This search addresses the biaxial strain in the (0001) plane at which SiGe3Sn4 (P3m1) attains a density of 5.16 g/cm³ (tolerance 0.02 g/cm³), using UPET at the PET-MAD-S 1.6 level. Runs could be performed at -1.5, 0, +1.5 and +3 % only.

An initial run at 0 % yields 5.20 g/cm³. The value obtained so far was too high. Since stretching a crystal usually lowers its density, the search was moved to +1.5 %, where 5.09 g/cm³ was obtained. No setting meets the tolerance. The neighbouring settings 0 % and +1.5 % give results either side of the target of 5.16 g/cm³, but neither lies close enough. The nearer is 0 %, with 5.20 g/cm³, and a straight line between the two results reaches 5.16 g/cm³ at about +0.5 %.